**Biaxial strain in the (001) plane as a means of setting the mean nearest-neighbour distance of BaNi2P2 (I4/mmm)**

At which biaxial strain in the (001) plane does the mean nearest-neighbour distance of BaNi2P2 (I4/mmm) reach 2.4582 Å, within 0.0010 Å? This was determined by PET-OMat-S calculations in UPET. Only the following settings can be computed: -2, -1, 0, +1 and +2 %.

A first calculation at 0 % gives a value of 2.4722 Å.

The result up to this point is too high. Given that stretching a crystal usually moves its atoms apart, the setting -2 % is taken next, and it gives 2.4582 Å. The result is within the tolerance, so no further runs are needed. The search required two runs in total.